# Finding a target mean nearest-neighbour distance among crystals of space group Cm that contain tin

Here is how I searched the 11 crystals of space group Cm that contain tin for one with a mean nearest-neighbour distance of 2.510 Å, to within 0.020 Å. Each mean nearest-neighbour distance was calculated separately with PBE+D3(BJ) in CP2K 2026.2. The mean atomic mass was known beforehand for all candidates, and I have listed it in the table below.

```
candidate   mean atomic mass (u)
SiGe3Sn2                      81
CdSnO2                        66
CdSnO3                        56
SnSeS                         77
Si3Ge5Sn4                     77
SnSiO3                        39
Ge2Sn                         88
Sn2SeS3                       69
SrCaSnPbO6                    55
Si2Sn                         58
Si7GeSn4                      62
```

The choice was guided by earlier results for crystals of space group Cm that contain tin, where those with a higher mean atomic mass mostly also have a larger mean nearest-neighbour distance.

The search began with Si3Ge5Sn4, at 2.483 Å.

Since the result was below the target, I moved to SiGe3Sn2, with a higher mean atomic mass of 81 u, and got 2.500 Å.

This is therefore the crystal the search was meant to find, reached after two runs.